**Search for the pressure that sets the volume per atom of Cs2BaPbCl6 (P4/mmm)**

For Cs2BaPbCl6 (P4/mmm), the pressure is sought at which the volume per atom equals 41.000 Å³ to within 0.400 Å³. Each run uses PBE in Quantum ESPRESSO. Calculations are available only at 0, 2, 4 and 6 GPa.

We start at 2 GPa, which gives 37.573 Å³.
The value so far is too low. Since pressure lowers the volume per atom, the next setting is 0 GPa, which gives 40.937 Å³.
This meets the target of 41.000 Å³ within the tolerance, and no further runs are needed.